Among 13 crystals that contain lead, which reaches a maximum zone-centre phonon frequency without LO shift of 766 cm⁻¹ to within 20 cm⁻¹? Calculations with Quantum ESPRESSO at the PBE level, one crystal at a time, decide it. Below are the bulk moduli of the candidates, as found in earlier calculations.

| candidate | bulk modulus (GPa) |
|---|---|
| Ge2PbS3 (P-3m1) | 59 |
| BaPbO2 (P4/mmm) | 77 |
| CaPbO2 (Pmma) | 44 |
| PbCl2 (fluorite) | 37 |
| CdPb2As2 (Cmc2_1) | 37 |
| Ge2PbSe3 (P-3m1) | 52 |
| Li4PbSe2I2 (P4/mmm) | 23 |
| SrHf2PbO6 (P4/mmm) | 162 |
| PbSbAsO6 (P312) | 100 |
| Ba2SrPbO (P4/mmm) | 37 |
| PbZrO3 (cubic perovskite) | 155 |
| Ba2ZrPbO6 (Fm-3m) | 127 |
| CaPbTe2 (P4/mmm) | 38 |

For crystals that contain lead, earlier results mostly pair a higher bulk modulus with a higher maximum zone-centre phonon frequency without LO shift, and this guides the search. The first candidate is PbZrO3, with a maximum zone-centre phonon frequency without LO shift of 517 cm⁻¹. Below the target, hence SrHf2PbO6 next, whose bulk modulus of 162 GPa is higher. Result: 754 cm⁻¹. That is within tolerance. This crystal is the one looked for, and the search ends.